Here is the question. At which thickness of a film with (11-20) faces does the mean nearest-neighbour distance of Zn2BeTeSe2 (P3m1) reach 2.3278 Å, within 0.0020 Å? We answer it with r2SCAN calculations in the unnamed code. Nothing between the listed points is computed. The available settings are 4, 6, 8 and 9.9 Å.

The first run is at 9.9 Å. It gives 2.3374 Å. With the extreme setting yielding an excessive value in the first run, the remaining candidates all lie on a single side. The subsequent calculation at 8 Å returns 2.3276 Å. That result falls inside the tolerance. The search ends here, with two runs in total.